The aim was a density of states near the Fermi level of 0.416 states/eV per atom for ZrVSe2S2 (P-3m1), within 0.004 states/eV per atom, by varying the biaxial strain in the (0001) plane. Calculations used PBE+D3(BJ) in GPAW. Only -1.5, 0, +1.5 and +3 % are available as settings for the runs.

The first run, at 0 %, gives 0.425 states/eV per atom. Too high. The next run, at +1.5 %, shows which way to go: it gives 0.461 states/eV per atom. Since the result moved away from the target, we tried -1.5 % instead. It gives 0.414 states/eV per atom. The search stops here, since the result matches 0.416 states/eV per atom within the tolerance.

The following table gives every run, in the order in which it was carried out.

```
strain (%),DOS within 0.2 eV of the Fermi level (states/eV per atom)
0,0.425
1.5,0.461
-1.5,0.414
```